For NaLi2CuO2 (I4mm), the biaxial strain in the (001) plane is sought at which its strain normal to the plane comes to −1.16 %, within 0.20 %, by means of SevenNet-l3i5 calculations performed with SevenNet 0.13.0. Calculations are available only at -3, -1.5, +1.5 and +3 %, so the answer can be given only in terms of these settings.

Starting at −1.5 %, the first run returns 1.08 %. The present value is too high. Given that a crystal that is stretched in a plane usually gets thinner across it, the appropriate step is towards +1.5 %, and the run at that setting returned −1.06 %. Since this agrees with the target of −1.16 % within the tolerance, no further runs are needed.